Screening crystals of two elements by longitudinal speed of sound

The task is to pick from 14 crystals of two elements the one whose longitudinal speed of sound is 5.44 km/s, to within 0.20 km/s. Each candidate in turn is calculated with LDA, using VASP.

The table below shows the mean nearest-neighbour distance of each candidate, as found in earlier calculations.

```
candidate             mean nearest-neighbour distance (Å)
MnMo (CsCl type)                                    2.542
YPt2 (cubic Laves)                                  2.823
In2Cd (antifluorite)                                2.913
LaGe3 (Cu3Au type)                                  3.079
NaF (rock salt)                                     2.252
RuGe (P2_13)                                        2.435
Ni3Si (Cu3Au type)                                  2.428
TaC (rock salt)                                     2.212
MgTe (wurtzite)                                     2.763
Na2S (antifluorite)                                 2.762
Fe4N (Pm-3m)                                        1.974
CoRh (Pmmn)                                         2.513
AlFe (CsCl type)                                    2.444
WO3 (ReO3 type)                                     1.895
```

A guide for crystals of two elements: when the mean nearest-neighbour distance is larger, the longitudinal speed of sound is mostly lower. Earlier results show this. MgTe is tried first. Its longitudinal speed of sound is 3.74 km/s. This lies below the target. We move to a smaller mean nearest-neighbour distance and pick Ni3Si (2.428 Å). It gives 7.10 km/s. With a straight line through the last two results, we expect the target near a mean nearest-neighbour distance of 2.594 Å. We take MnMo (2.542 Å) and get 6.30 km/s. The last two results, joined by a straight line, point to a mean nearest-neighbour distance of about 2.665 Å. Nearest among the remaining crystals is Na2S, with 2.762 Å. Its result is 5.52 km/s. So this crystal is the one. The search took four runs.